# Finding the right maximum atomic spin moment among films with (010) faces

We look for a crystal with a maximum atomic spin moment of 2.944 μB, within 0.090 μB, among 9 films with (010) faces, calculating one candidate after another with AM05 in SIESTA. Each structure had first been relaxed with PBEsol, a separate method from that used for the calculations themselves.

Previous calculations supply the density of states near the Fermi level of all the candidates, gathered in the table below.

| candidate | crystal structure | film | DOS within 0.2 eV of the Fermi level (states/eV per atom) |
|---|---|---|---|
| HfTaCrN3(010) | Imm2 | 8.7 Å | 0.3 |
| Mn2AsP(010) | Pmc2_1 | 11.8 Å | 0.6 |
| Zr2VCN2(010) | Imm2 | 6.7 Å | 0.3 |
| Fe3CoNiPd(010) | Amm2 | 7.3 Å | 1.0 |
| FeCo(010) | P2_1/m | 5.9 Å | 1.0 |
| CoNi2Si3(010) | – | 10 Å, Co at the surface | 0.4 |
| TiVO4(010) | Cmmm | 6.5 Å | 0.3 |
| Fe2Co(010) | Fmmm | 7.9 Å | 0.9 |
| Fe5Ni(010) | Cmmm | 7.8 Å | 1.1 |

Among films with (010) faces, a higher density of states near the Fermi level has usually gone hand in hand with a larger maximum atomic spin moment. That pattern steers the search. For TiVO4(010), the first crystal calculated, the maximum atomic spin moment is 0.951 μB. Since the value is below the target, a crystal with a higher density of states near the Fermi level comes next. Fe2Co(010), whose density of states near the Fermi level is 0.9 states/eV per atom, yields 2.715 μB. The result falls short, pointing to a crystal with a higher density of states near the Fermi level. We take Fe3CoNiPd(010), at 1.0 states/eV per atom, and obtain 2.983 μB. With that result, the search has found its crystal, after three runs.